A target electron affinity among films with (10-10) faces

The aim of this search is to find which of 11 films with (10-10) faces has an electron affinity of 1.2 eV, within 0.1 eV. The electron affinity is calculated with HSE06@PBE in GPAW 26.7.0 for one candidate at a time. All structures entering these calculations had previously been relaxed with r2SCAN. For each candidate, the band gap is already known from earlier calculations. These values are listed below.

| candidate | crystal structure | film | band gap (eV) |
|---|---|---|---|
| GaAs(10-10) | wurtzite | 10.3 Å | 1.644 |
| HfGeO4(10-10) | P6_3mc | 5.2 Å | 2.941 |
| SiC(10-10) | wurtzite | 5.4 Å, H-capped | 4.484 |
| KAlMo2O8(10-10) | P-3m1 | 4.9 Å | 2.011 |
| CdPbSe2(10-10) | P6_3mc | 7.3 Å | 2.092 |
| Pb6Te5Se(10-10) | P-3m1 | 3.9 Å | 0.908 |
| SiGe(10-10) | P6_3mc | 6.8 Å, H-capped | 1.673 |
| AlN(10-10) | wurtzite | 16.3 Å | 4.055 |
| MgS(10-10) | P6_3mc | 6.9 Å | 3.832 |
| ZnO(10-10) | wurtzite | 11.4 Å | 2.566 |
| YAuO2(10-10) | P6_3/mmc | 6.1 Å | 3.767 |

Earlier results for films with (10-10) faces indicate that a larger band gap mostly goes together with a smaller electron affinity. The choice of candidates was based on this. The search begins with YAuO2(10-10), for which the calculation gives 2.4 eV. With the result too high, SiC(10-10) is chosen next for its larger band gap of 4.484 eV. It gives 1.2 eV. This value meets the target within the tolerance, so this crystal is the one being looked for.